To determine at which share of Ge replaced by Ga the lattice parameter b of Si7Ge4C (Cm) comes to 3.7213 Å (within 0.0030 Å), we performed a series of r2SCAN calculations with the unnamed plane-wave code. Runs can be carried out only at 0, 8.33, 12.5 and 25 %, with no intermediate settings.

The search starts at 25 % with a result of 3.6875 Å. With the first run placed at one end of the range of settings and its result too low, all remaining candidates lie on a single side. Among them, 12.5 % comes next, and it gives 3.7098 Å.

The linear estimate based on the last two runs is about 6.1 %, and the closest setting that can be used, 8.33 %, gives 3.7197 Å. With this result inside the tolerance, the search stops, having taken three runs in total.